**Finding the pressure that gives a target Fermi velocity for ZnGa2Ni (P-3m1)**

For ZnGa2Ni (P-3m1), I searched for the pressure that gives a Fermi velocity of 8.27 ×10⁵ m/s within 0.02 ×10⁵ m/s, using AM05 in VASP. There are no runs outside 0, 2, 4 and 6 GPa, so intermediate settings cannot be checked.

First run, at 0 GPa: 8.13 ×10⁵ m/s. Too low at the extreme setting means the remaining settings are all on one side. The next run uses 4 GPa and returns 8.38 ×10⁵ m/s. From a linear estimate the target lies at about 2.2 GPa, so next is 2 GPa, the closest available. It gives 8.26 ×10⁵ m/s. The target was 8.27 ×10⁵ m/s, and this result is within the tolerance, which ends the search.